Target: a mean nearest-neighbour distance of 1.980 Å for Li3FeN2 (Ibam), within 0.001 Å. Variable: shear strain between [001] and [100]. Method: PBE in VASP. The available settings are restricted to 0, +1.8, +3.6 and +5.4 %.

Run 1 is made at 0 %. Result: 1.995 Å.

The first run used the outermost setting and gave a value that is too high. Only settings on one side remain, so the next run uses +3.6 %. It gives 1.985 Å.

A straight line through the last two runs reaches the target at about +5.4 %. The nearest available setting is +5.4 %, which gives 1.980 Å.

The value is within the tolerance. The search ends.